Which of 12 crystals of three elements has a density of states near the Fermi level of 0.327 states/eV per atom, within 0.020 states/eV per atom? We calculate the density of states near the Fermi level one candidate at a time with rSCAN in VASP 6.6.1. These calculations start from structures that we relax beforehand with r2SCAN+rVV10. For every candidate, the mean atomic mass is known in advance. The table lists it.

\begin{tabular}{lrr}
\hline
candidate & structure & mean atomic mass (u) \\
\hline
MoSnTe4 & P2/m & 120.84 \\
HgGeSe & P3m1 & 117.40 \\
ScBN2 & Aem2 & 20.95 \\
InBN2 & P-6m2 & 38.41 \\
PtMoTe4 & P2/m & 133.57 \\
MoSnS4 & P3m1 & 57.15 \\
PtWSe4 & P2/m & 115.80 \\
PtWTe4 & P2/m & 148.22 \\
PdMoTe4 & P2/m & 118.80 \\
SiGeC & P-3m1 & 37.58 \\
CdSnTe2 & P-6m2 & 121.58 \\
CdGeSe & P3m1 & 88.00 \\
\hline
\end{tabular}

Earlier results for crystals of three elements show that those with a higher mean atomic mass mostly have a higher density of states near the Fermi level, and this guides the choice.

For ScBN2, the first candidate, we get 0.030 states/eV per atom. The last value lies below the target, so the next candidate needs a higher mean atomic mass. We choose MoSnS4 (57.15 u), which gives 0.232 states/eV per atom. A linear estimate from the last two results suggests a mean atomic mass of roughly 74.17 u. The closest remaining candidate is CdGeSe, with 88.00 u, whose calculation yielded 0.314 states/eV per atom. This crystal meets the criterion, and the search closes.